At which strain along [100] under uniaxial stress does the effective hole mass of SrCa2Ti3O9 (Amm2) come to 1.30 mₑ, within 0.01 mₑ? We run PBEsol calculations in VASP to find out. At present the workflow accepts just the settings -4.5, -3, -1.5 and 0 %.

We start at 0 % and get 1.19 mₑ. Because the first run starts at the end of the available range and falls short of the target, the search continues only on the remaining side. Setting -3 % follows and yields 1.25 mₑ. A straight line through the last two runs reaches the target at about -5.5 %. The nearest available setting is -4.5 %, and it gives 1.29 mₑ. This lies within the tolerance, and the search closes after three runs.